Goal: find the biaxial strain in the (0001) plane at which the volume per atom of CaBe2CS (P3m1) reaches 13.15 Å³, within 0.04 Å³. Calculations with PBE in Quantum ESPRESSO are used to answer this. Available settings for the runs: 0, +1.2, +2.4 and +3.6 %, and no others.

A first run is made at +2.4 % and gives 13.41 Å³.

Current result is too high, and stretching a crystal usually gives it more volume. That points to +1.2 %, which comes out at 13.16 Å³. This meets the tolerance. Search finished.